Target: a minimum direct gap of 1.79 eV, within 0.10 eV, among 13 crystals that contain oxygen. Calculations run one candidate at a time, with r2SCAN in GPAW.

Each candidate and its formation energy, computed earlier:

```json
[
  {"candidate": "WGeO5 (I4mm)", "formation energy (eV/atom)": -1.8433},
  {"candidate": "La2O3 (P-3m1)", "formation energy (eV/atom)": -3.6769},
  {"candidate": "SnC3O8 (C2)", "formation energy (eV/atom)": -1.0866},
  {"candidate": "Na3TaO8 (I-42m)", "formation energy (eV/atom)": -1.4893},
  {"candidate": "KLaTiO4 (P4/nmm)", "formation energy (eV/atom)": -3.2537},
  {"candidate": "HfSi3O8 (C2/m)", "formation energy (eV/atom)": -2.9018},
  {"candidate": "BiFeO3 (R3c)", "formation energy (eV/atom)": -1.4033},
  {"candidate": "MgZn3O4 (Cm)", "formation energy (eV/atom)": -1.9399},
  {"candidate": "NaCuO2 (Cmc2_1)", "formation energy (eV/atom)": -1.0421},
  {"candidate": "MgCd3O4 (Amm2)", "formation energy (eV/atom)": -1.5364},
  {"candidate": "NaLaHfTiO6 (F-43m)", "formation energy (eV/atom)": -3.3352},
  {"candidate": "CaTiO3 (P4mm)", "formation energy (eV/atom)": -3.3707},
  {"candidate": "SrHfO3 (Pnma)", "formation energy (eV/atom)": -3.6453}
]
```

Guide for the choice: in earlier results for crystals that contain oxygen, formation energy and minimum direct gap mostly move in opposite directions, a higher formation energy with a smaller minimum direct gap.

First candidate: SrHfO3, with a minimum direct gap of 4.81 eV. Since the value is too high, NaCuO2 is tried next for its higher formation energy of −1.0421 eV/atom. It gives 1.74 eV. The search ends here, with this crystal as the answer.